**Finding the biaxial strain in the (100) plane that gives TaNbW2C4 (P2/m) a target strain normal to the plane**

At which biaxial strain in the (100) plane does the strain normal to the plane of TaNbW2C4 (P2/m) come to −0.38 %, within 0.09 %? We answer this with calculations using r2SCAN in VASP. Runs are possible only at -1, -0.5, +0.5 and +1 %, and the search therefore stays within this set.

At +1 %, the first calculation yields −0.84 %. So far the value is too low. We know that a crystal that is stretched in a plane usually gets thinner across it. The next run therefore uses −0.5 % and returns 0.44 %. A straight line through the two latest runs points to about +0.46 %. The closest available setting, +0.5 %, returns −0.43 %. That meets the tolerance, so no further run is needed.